Finding the biaxial strain in the (010) plane at which TiWO5 (Amm2) reaches a target density

This search varies the biaxial strain in the (010) plane for TiWO5 (Amm2) until its density comes within 0.01 g/cm³ of 5.77 g/cm³. Each run uses SevenNet-l3i5 in SevenNet 0.13.0. Runs are possible only at -3, -2, -1 and 0 %.

A run at -2 % opens the search with 5.68 g/cm³. With the value too low, the search turns to -3 %, because stretching a crystal usually lowers its density. The run gives 5.77 g/cm³. The value falls within the tolerance. No further run is needed.